## Crystals of space group I4_1/a: selecting by effective hole mass

Question: which of 11 crystals of space group I4_1/a has an effective hole mass of 0.963 mₑ, within 0.080 mₑ? The effective hole mass is calculated with PBE in VASP, one candidate at a time. Earlier calculations give the band gap of each candidate:

| candidate | band gap (eV) |
|---|---|
| NbAlO4 | 2.9 |
| CaNi2O4 | 0.4 |
| BiAsO4 | 2.7 |
| Li4AsH | 1.0 |
| ScTaO4 | 3.8 |
| MgZnF4 | 4.6 |
| ZrHfS4 | 1.1 |
| TaBiO4 | 3.4 |
| TaBiSe4 | 0.5 |
| Li4PH | 1.2 |
| ZrHfSe4 | 0.6 |

Among crystals of space group I4_1/a, earlier results link the two properties. When the band gap is larger, the effective hole mass is mostly larger. The choice follows this. For ZrHfSe4, the first candidate, the calculation gives 0.342 mₑ. The result is below the target. So the next pick is Li4PH, with a larger band gap of 1.2 eV. It gives 1.316 mₑ. A straight line through the last two results puts the target at a band gap of about 1.0 eV. Of the candidates left, Li4AsH comes nearest, at 1.0 eV. It gives 0.983 mₑ. This crystal matches the target 0.963 mₑ. The search stops after three runs.